# A target density among crystals of space group I-4m2

Which of 13 crystals of space group I-4m2 has a density of 6.25 g/cm³, within 0.10 g/cm³? We calculate the density with PET-OMat-S in UPET, one candidate after another. For all candidates, the mean atomic mass is known in advance, as the following table shows.

| candidate | mean atomic mass (u) |
|---|---|
| Zn2HgTe3 | 119 |
| VWCN | 65 |
| Cd3SeS2 | 80 |
| Ga2TlAs3 | 95 |
| GaGeBiSe4 | 95 |
| AlIn4As3P2 | 77 |
| SiC | 20 |
| GaGeBiTe4 | 123 |
| Cd5TeS4 | 82 |
| VSbO4 | 39 |
| SrZnCuGe2 | 72 |
| Si6GeC7 | 23 |
| GaGeBiS4 | 69 |

For crystals of space group I-4m2, earlier results link a higher mean atomic mass to a mostly higher density, and the search relies on this link.

The first candidate is Cd5TeS4, and its density comes out as 4.85 g/cm³.

The value falls short of the target, so we move to Ga2TlAs3, whose mean atomic mass of 95 u is higher. It gives 5.97 g/cm³.

To bring the result up, we take a crystal with a higher mean atomic mass, namely Zn2HgTe3 at 119 u. Its result is 6.21 g/cm³.

The value lies within the tolerance, so this is the crystal in question and no further candidates need checking.